## Thickness of a film with (11-20) faces as a route to a target minimum direct gap in Hg2TeSe (R3m)

This search looks for the thickness of a film with (11-20) faces at which the minimum direct gap of Hg2TeSe (R3m) equals 0.648 eV, to within 0.040 eV. All runs are done with PBEsol in Quantum ESPRESSO 7.5. Only 4.5, 6.7, 9 and 11.2 Å are possible as settings for the runs.

The first run, at 9 Å, gives 0.541 eV. The value lies below the target. Since the direction is not yet known, a second run follows at 6.7 Å. It gives 0.642 eV. This result is close enough to the target, so no further run is needed.